On the choice of biaxial strain in the (001) plane that gives HfO2 (I4_1/amd) a desired strain normal to the plane

We ask what biaxial strain in the (001) plane brings the strain normal to the plane of HfO2 (I4_1/amd) to -0.632 %, allowing a deviation of 0.100 %. The answer is sought through calculations with vdW-DF in SIESTA. At our disposal are runs at the settings -1, -0.5, +0.5 and +1 % and at no others, and it is within this set that the answer has to be found.

A first calculation at -1 % yields 1.369 %.

It is known that a crystal that is stretched in a plane usually gets thinner across it. With the current value too high, this fixes the side on which the search must continue, and the run with +0.5 % returned -0.625 %. The result falls within the tolerance of the target, and the search is complete after two runs.